### Screening crystals of space group P6_3/mmc that contain oxygen for a given Young's modulus

Using the unnamed code with PBE, the Young's modulus is calculated for candidates from 10 crystals of space group P6_3/mmc that contain oxygen, one at a time, until one reaches 72.5 GPa within 4.0 GPa. The mean nearest-neighbour distance of each candidate is known from earlier calculations and is listed below.

| candidate | mean nearest-neighbour distance (Å) |
|---|---|
| Ca3BAsO3 | 1.98 |
| Zn4AlInO7 | 1.98 |
| CuScO2 | 1.91 |
| InCuO2 | 1.94 |
| GaCuO2 | 1.91 |
| Sr3BAsO3 | 2.07 |
| KBa3Ru2O9 | 2.14 |
| AlCuO2 | 1.89 |
| GaInO3 | 2.02 |
| ScZn4InO7 | 2.01 |

Among crystals of space group P6_3/mmc that contain oxygen, a larger mean nearest-neighbour distance has mostly gone with a lower Young's modulus in earlier results. This trend is used to choose which candidate to try.

A first calculation, for Sr3BAsO3, returns 89.3 GPa.

This is too high, so a crystal with a larger mean nearest-neighbour distance comes next: KBa3Ru2O9, whose mean nearest-neighbour distance is 2.14 Å. It gives 70.7 GPa.

The result is within tolerance of the target, which identifies this as the crystal sought.